To find a Debye temperature of 229 K, within 20 K, among 11 crystals that contain niobium, I ran PBE calculations in VASP for one candidate after another.

From earlier calculations, the mean nearest-neighbour distance is already available for all candidates:

| candidate | structure | mean nearest-neighbour distance (Å) |
|---|---|---|
| NbAlO4 | I4_1/a | 1.8307 |
| TaNb2AlW4 | P4/mmm | 2.7842 |
| TiNbMo2 | Heusler | 2.7678 |
| TiNbC2 | P4/mmm | 2.2046 |
| LuNbSi2O8 | I-4m2 | 1.7244 |
| BaNbAsO6 | P312 | 1.9855 |
| NbO2 | rutile | 2.0292 |
| TaNbGe | P3m1 | 2.6505 |
| Li2TaNbO6 | Pmm2 | 1.9392 |
| NbCu3SeS3 | R3m | 2.3475 |
| YNbSi2O8 | I-4m2 | 1.7324 |

Earlier results for crystals that contain niobium show that those with a larger mean nearest-neighbour distance mostly have a lower Debye temperature, and this is used to guide the choice of candidates. The calculation for NbCu3SeS3, the first candidate, gives 280 K. Since the result is above the target, I chose a crystal with a larger mean nearest-neighbour distance, namely TaNbGe (2.6505 Å), which gave 231 K. This is the crystal in question, and the search ends after two runs.